We look for the biaxial strain in the (001) plane that gives HfN (rock salt) a Fermi velocity of 10.922 ×10⁵ m/s, to within 0.010 ×10⁵ m/s, using LDA+SOC in GPAW. The structures come from an earlier relaxation with PBEsol, a different method from the one used here. The setup allows runs at -1.5, -1, -0.5 and 0 % and at no other settings.

Starting point -0.5 %. Result: 10.855 ×10⁵ m/s. Below target, direction unknown. Second run at -1 %: 10.922 ×10⁵ m/s. The value is close enough to 10.922 ×10⁵ m/s, so the search closes after two runs.